### Setting the volume per atom of HfTiGe2 (Pmma) through the strain along [001] under uniaxial stress

The goal is a volume per atom of 16.834 Å³ for HfTiGe2 (Pmma), within 0.020 Å³. We look for the strain along [001] under uniaxial stress that gives it. The runs use PET-MAD-S 1.6 in UPET 0.3.1. The catch is that runs exist for -3.6, -2.4, -1.2 and 0 % and for nothing in between.

We start at 0 %. The result is 17.177 Å³. Right now we are too high. From physics, stretching a crystal usually gives it more volume. So the next run should use -1.2 %. That run gives 17.060 Å³.

Draw a straight line through the last two runs. It hits the target at about -3.5 %. The nearest setting we can use is -3.6 %, and it gives 16.842 Å³. That is close enough to the target. The search took three runs.